Sought: one of 11 crystals of space group R-3 with a longitudinal speed of sound of 5.89 km/s, within 0.08 km/s. Candidates are calculated one at a time with SevenNet-l3i5 in SevenNet. The mean nearest-neighbour distance of each candidate, known from earlier calculations, is listed below.

```
candidate   mean nearest-neighbour distance (Å)
WSe3O12                                  1.8372
La2YAlO6                                 2.0678
La2SnPbO6                                2.2048
Y2CdSiO6                                 1.9604
Lu3AlO6                                  2.0231
Zr3Hf3AlGe                               2.7775
Li2TaNbS6                                2.4627
Sr2LaTaO6                                2.1572
Na2TaNbO6                                2.0862
Lu6AlGaO12                               2.0501
Mg6WTeO12                                1.9730
```

Among crystals of space group R-3, those with a larger mean nearest-neighbour distance have mostly had a lower longitudinal speed of sound in earlier results, and the search uses this.

Zr3Hf3AlGe is calculated first and gives 4.11 km/s.

The value lies below the target, so Sr2LaTaO6 is chosen for its smaller mean nearest-neighbour distance, 2.1572 Å. It yields 5.31 km/s.

Drawing a straight line through the two most recent results points to a mean nearest-neighbour distance of roughly 1.8574 Å. Among the candidates left, WSe3O12 lies closest, at 1.8372 Å, and its calculation returned 6.43 km/s.

Following a linear estimate, the target should lie at a mean nearest-neighbour distance of about 1.9915 Å. No remaining crystal is closer to this than Mg6WTeO12, at 1.9730 Å. Its result is 6.51 km/s.

Against the rule of thumb, Mg6WTeO12 moved the result away from the target. The mean nearest-neighbour distance does not decide alone. As the result lies above the target, the next choice is La2YAlO6, with a larger mean nearest-neighbour distance of 2.0678 Å. It gives 5.90 km/s.

That is close enough to the target, and this crystal is the one looked for.